The aim is to find the biaxial strain in the (0001) plane at which the density of Sc3InO6 (R3) comes to 4.921 g/cm³, within 0.010 g/cm³. Calculations with PBEsol in SIESTA are used for this. Calculations are possible at -2, -1, 0, +1 and +2 % and at no other settings.

Starting at 0 %, the result is 4.821 g/cm³. The value obtained is too low. Physically, stretching a crystal usually lowers its density. The search accordingly proceeds to -1 %, with a result of 4.870 g/cm³. The last two runs, joined by a straight line, point to about -2.0 %. At -2 %, the nearest setting available, the result is 4.920 g/cm³. This agrees with the target of 4.921 g/cm³ within the tolerance. The search stops.